For Ba3ZrTi2O9 (P4/mmm), we search for the biaxial strain in the (001) plane that gives an in-plane stress of 1.647 GPa within 0.300 GPa, using rigid-ion Morse in LAMMPS 22 Jul 2025. A run is possible at -1, -0.5, +0.5 and +1 %, and at no setting in between or beyond.

A first run at +1 % returns 2.807 GPa.

Because the value is too high and more stretching needs more tensile stress, the search chooses +0.5 % next. That run returns 1.445 GPa.

The result is close enough to the target, and no further run is needed.